In this example we had 8 crystals of space group Pm-3m that contain nitrogen and wanted to find one with a longitudinal speed of sound of 6.4 km/s, within 0.2 km/s. We calculated the longitudinal speed of sound with PBEsol in Quantum ESPRESSO, one candidate at a time. The mean atomic mass of each candidate was known beforehand and is listed below.

```
candidate  mean atomic mass (u)
Sc3AlN4                   27.23
Hf3CuN4                   81.88
TiAl3N4                   23.11
GaCd3N                    84.19
Hf3CdN4                   87.99
La3AlN                    91.54
Fe3PdN                    57.59
YTi3N4                    36.07
```

Among crystals of space group Pm-3m that contain nitrogen, a higher mean atomic mass had mostly gone together with a lower longitudinal speed of sound in earlier results. This pattern helped us decide which candidate to try. We began with Hf3CdN4 and obtained a longitudinal speed of sound of 6.1 km/s. Since the value was too low, the next candidate needed a lower mean atomic mass. We took GaCd3N (84.19 u), which gave 3.5 km/s. With GaCd3N the value went the wrong way, even though the rule of thumb said otherwise. The mean atomic mass was clearly not the only factor. We kept searching. We were below the target. Following the rule of thumb, we tried Fe3PdN, whose mean atomic mass of 57.59 u is lower. The result was 6.4 km/s. This crystal met the target of 6.4 km/s within the tolerance, so we stopped.